**Search among crystals that contain phosphorus for a target Debye temperature**

This page records a search among 10 crystals that contain phosphorus for a Debye temperature of 176 K, within 9 K. Each candidate is calculated in turn with MACE-MPA-0 in MACE 0.3.16. The mean atomic mass is already known for each candidate and is listed below.

```
candidate   structure  mean atomic mass (u)
AlSb3As2P2       Pmm2                 75.51
AlPO4          C222_1                 20.33
Ga3AsPN          P3m1                 54.85
Ga2PN          Pmn2_1                 46.11
In6As5P            Cm                 91.21
BaMg2P2         P-3m1                 49.58
Al5SbAs5P          Cm                 55.19
Fe6Ni2AsP3         Pm                 51.69
AlGaIn6P8          Pm                 64.59
Al3AsP2            Cm                 36.30
```

Previous calculations on crystals that contain phosphorus mostly show a lower Debye temperature for those with a higher mean atomic mass. The search was guided accordingly.

A first calculation for AlPO4 yields 483 K.

The value lies above the target, and a candidate with a higher mean atomic mass is taken: AlSb3As2P2 (75.51 u), which gives 181 K.

The search is complete at this point. The crystal sought is this one, found after two runs.